### Selection from crystals of two elements by density

For 15 crystals of two elements, the aim was to find one with a density of 3.67 g/cm³, within 0.50 g/cm³. The density was obtained one candidate at a time, with PBE+D3(BJ) in VASP 6.6.1. The mean atomic mass is already known for every candidate and is listed below:

| candidate | structure | mean atomic mass (u) |
|---|---|---|
| BN | P-3m1 | 12.4 |
| TiN | rock salt | 30.9 |
| Cs2Br | CdI2 type | 115.2 |
| WC | Cm | 97.9 |
| InSb | P4/nmm | 118.3 |
| GdIn3 | Cu3Au type | 125.4 |
| SnH3 | R-3c | 30.4 |
| MgTe | wurtzite | 76.0 |
| KRe3 | Fm-3m | 149.4 |
| CdS | P3m1 | 72.2 |
| La2O3 | P-3m1 | 65.2 |
| WSe2 | C2 | 113.9 |
| Al2Cu | I4/mmm | 39.2 |
| InAs | zinc blende | 94.9 |
| HCl4 | Im-3m | 28.6 |

In the search, use was made of earlier results for crystals of two elements, which show that a higher density is mostly found together with a higher mean atomic mass.

For TiN, the first candidate, the density came out as 5.52 g/cm³.

The result exceeded the target, and BN, whose mean atomic mass was 12.4 u, was chosen for its lower mean atomic mass. It gave 2.21 g/cm³.

From a straight line through the last two results, a mean atomic mass of about 20.6 u would be needed. HCl4, with 28.6 u, is the closest of those left and gave 2.53 g/cm³.

Too low, so the search moved to a higher mean atomic mass, choosing SnH3 at 30.4 u. It gave 3.33 g/cm³.

With this value the target of 3.67 g/cm³ is reached within the tolerance, and this crystal was taken as the answer after four runs.